**Search over pressure for a target minimum direct gap in BeO (wurtzite)**

At which pressure does the minimum direct gap of BeO (wurtzite) come to 8.8 eV, within 0.1 eV? This is determined by calculations with SCAN in VASP. Calculations are restricted to the settings 0, 5, 10 and 20 GPa.

Run 1 at 20 GPa: 9.5 eV.

With 10 GPa, the next run gives 9.1 eV. This follows from the first run, which used the outermost setting and returned a value that was too high, so only one side of the range was left to search.

The value moved toward the target without reaching it. A run further on, at 0 GPa, yields 8.6 eV.

A straight line through the last two runs reaches the target at about 4.0 GPa. The nearest available setting, 5 GPa, gives 8.8 eV.

The search ends here, since the result is close enough to the target. Total: four runs.

All runs from this section are given below in order of execution.

| pressure (GPa) | minimum direct gap (eV) |
|---|---|
| 20 | 9.5 |
| 10 | 9.1 |
| 0 | 8.6 |
| 5 | 8.8 |